At which strain along [001] under uniaxial stress does the transverse strain of FePt3 (P4/mmm) come to -0.307 %, within 0.070 %? We run MEAM calculations in LAMMPS to find out. We restrict the search to -1.6, -0.8, +0.8 and +1.6 %, since the setup allows runs at these settings only.

We begin with a run at -0.8 %, which gives 0.337 %. The result so far is too high. Since a crystal that is stretched in one direction usually shrinks across it, the search moves to +1.6 %, which gives -0.638 %. By a linear estimate, the target lies at about +0.79 %. The run at +0.8 %, the nearest available setting, gives -0.326 %. That meets the tolerance, and the search for -0.307 % ends here.